This search seeks the biaxial strain in the (001) plane for which the density of MgZnO2 (Pmn2_1) equals 4.198 g/cm³ within 0.007 g/cm³. All runs are PET-OMAD-S calculations in UPET 0.3.1. Only the settings -2, -1, 0, +1 and +2 % are available for calculation.

The first run, at +1 %, gives 4.221 g/cm³.

The last result was too high. The relevant physical fact is that stretching a crystal usually lowers its density. Accordingly, +2 % was chosen next. This run gave 4.195 g/cm³.

This is within the tolerance. The search is complete.

Interpolation between the runs puts exactly 4.198 g/cm³ at about +1.88 %.